The target is a minimum direct gap of 1.96 eV for YSc2Al2InN6 (C2), within 0.01 eV, and the variable to adjust is the strain along [010] under uniaxial stress. Each run was a calculation with PBE in GPAW 26.7.0. In practice, runs were possible at the following settings and no others: -1.6, -0.8, 0, +0.8 and +1.6 %.

A first run was made at +0.8 %, and the result is 1.99 eV.

The value is above the target, but with only one result the direction is unclear, so I tried +1.6 % next, which gives 1.96 eV.

Since this is within the tolerance, the search stopped at this point, having taken two runs.